The search looks among 17 crystals of space group P3m1 for one with an effective electron mass of 0.20 mₑ ± 0.02 mₑ. Candidates are calculated one by one with LDA in GPAW. The geometries come from a prior relaxation with PBEsol. The table below lists the minimum direct gap of every candidate, taken from earlier calculations.

```
candidate   minimum direct gap (eV)
AlGaInN3                       0.79
Al3Sb2As                       0.32
MgZn3O4                        1.15
ZnBeCdTe3                      1.05
Ga3AlAs4                       0.55
MgZnSe2                        1.45
Mg3Cd3SeS5                     1.46
Mg7CdTe2S6                     0.60
Zn3CdTe4                       0.76
Cd6SeS5                        0.56
ZnPbSeS                        1.11
Zn3BeS4                        2.47
ZnPb3Se2S2                     1.36
Si4SnC5                        2.38
Zn2Be2SeS3                     2.78
ZrSi5C6                        0.88
ZnBeHgTe3                      0.41
```

Earlier results show a trend for crystals of space group P3m1. Those whose minimum direct gap is larger mostly have a larger effective electron mass, and this guides the selection. The first candidate is ZnBeCdTe3, with an effective electron mass of 0.10 mₑ. To bring the value up, Mg3Cd3SeS5 is chosen for its larger minimum direct gap of 1.46 eV. It yields 0.17 mₑ. Below target, so the search moves to Zn3BeS4, with a larger minimum direct gap (2.47 eV), and obtains 0.20 mₑ. This crystal meets the target of 0.20 mₑ, and the search stops here.